### Finding the biaxial strain in the (100) plane that gives Ag2SO4 (Fddd) a chosen volume per atom

The question is this. At which biaxial strain in the (100) plane does the volume per atom of Ag2SO4 (Fddd) reach 12.915 Å³, within 0.007 Å³? We answer it with calculations using PET-OMAD-S+D3(BJ) in UPET 0.3.1. The choice is restricted. Runs are possible at -3, -2, -1 and 0 %, and not at values in between.

The first run, at -3 %, gives 12.891 Å³. Here the result is too low. Since stretching a crystal usually gives it more volume, we can tell where to look rather than guess. The next run uses -2 %, and it yields 12.916 Å³. The result lies within the tolerance, so no further runs are needed. An interpolation between the runs puts the exact value of 12.915 Å³ at about -2.04 %.